## Finding the strain along [100] under uniaxial stress that gives Hf5TiN6 (P4/mmm) a wanted volume per atom

For Hf5TiN6 (P4/mmm), we look for the strain along [100] under uniaxial stress that brings the volume per atom to 11.103 Å³, within 0.010 Å³. Each setting is calculated with PBEsol, using VASP. The calculations are limited to -2, -1, 0, +1 and +2 %, and no other settings are possible.

We start at 0 % and obtain 11.052 Å³. So far the result is too low. From physics we know that stretching a crystal usually gives it more volume. Following that, the next run is at +1 %, which gives 11.099 Å³. With this, the target 11.103 Å³ is met within the tolerance. The search is complete.